**A target density among crystals that contain oxygen**

This search looks for a crystal with a density of 1.803 g/cm³, within 0.200 g/cm³, among 12 crystals that contain oxygen. The density is calculated with PET-OMAD-S in UPET, one candidate at a time.

The following table lists the mean atomic mass of the candidates, which is already known.

```
candidate             mean atomic mass (u)
Ba2TiPbO6 (Pmm2)                        63
LaYV2O8 (I-4)                           38
Mg2TiO4 (spinel)                        23
HfPbO3 (I4/m)                           87
NaLiO (half-Heusler)                    15
TiO (NiAs type)                         32
Ba2Tl2CuO6 (I4/mmm)                     77
ScGaCu2O4 (P312)                        38
SrCaTi2O6 (P4/mmm)                      32
CdGeO3 (R-3)                            47
LiCNO (R3m)                             12
La2O3 (R-3c)                            65
```

Earlier results cover crystals that contain oxygen. They show that a higher mean atomic mass mostly comes with a higher density. The workflow uses this to pick candidates.

The search begins with CdGeO3, which gives a density of 6.806 g/cm³.

The result lies above the target. The search moves to a lower mean atomic mass. The next candidate is LiCNO, with 12 u. It yields 1.893 g/cm³.

This crystal is the one that was looked for. The search ends here.